The maximum zone-centre phonon frequency without LO shift of crystals that contain cadmium: a search for a target value

Out of 10 crystals that contain cadmium, we look for a crystal whose maximum zone-centre phonon frequency without LO shift comes to 184.7 cm⁻¹, allowing 2.0 cm⁻¹. Its maximum zone-centre phonon frequency without LO shift is computed candidate by candidate with bond-order in LAMMPS. Each candidate's volume per atom is available from earlier calculations, and the table that follows sets these values side by side.

```
candidate,structure,volume per atom (Å³)
CdSe,zinc blende,27.60
CdTe,wurtzite,34.09
Cd3Te2Se,P3m1,31.76
ZnCd2Te3,I-4m2,31.72
Cd2TeSe,P-4m2,30.63
ZnCd3Te4,P-43m,32.26
ZnCd2Te3,Cmc2_1,31.69
Cd6TeSe5,Cm,28.54
CdTe,zinc blende,34.09
Cd6TeSe5,R3,28.48
```

For crystals that contain cadmium, earlier results suggest that the volume per atom and the maximum zone-centre phonon frequency without LO shift tend to move in opposite directions: a larger volume per atom mostly comes with a lower maximum zone-centre phonon frequency without LO shift. This guides the choice of candidates.

The search begins with Cd2TeSe, which yields 218.4 cm⁻¹.

That result is too high, so a crystal with a larger volume per atom comes next: CdTe (wurtzite), whose volume per atom is 34.09 Å³. It gives 184.6 cm⁻¹.

This crystal is therefore the one the search was looking for.